The question considered here is at which biaxial strain in the (100) plane the volume per atom of KZrCuS3 (Cmcm) reaches 21.7 Å³, to within 0.1 Å³. It is answered by calculations with PBE in VASP. It should be understood that results can be obtained solely at -1, 0, +1 and +2 %.

Starting at +1 %, one obtains 22.5 Å³.

The next run uses -1 % and gives 21.7 Å³. This setting was chosen because the value so far was too high, and stretching a crystal usually gives it more volume.

This result agrees with the target of 21.7 Å³ within the tolerance, and the search ends after two runs.